The aim of this series of runs is to find the share of Pt replaced by Cu at which the mean nearest-neighbour distance of Pt (fcc) reaches 2.72 Å, within 0.01 Å. Each run is a PBEsol calculation in VASP 6.6.1. Because runs are possible only at 0, 25, 50, 75 and 100 %, any setting outside this list lies beyond what the data set can address.

The first run, at 75 %, gives 2.59 Å.

The value is below the target. Since one run alone does not tell in which direction to go, a second one follows at 25 %, giving 2.72 Å.

As this lies within the tolerance of the target, the search ended at this point.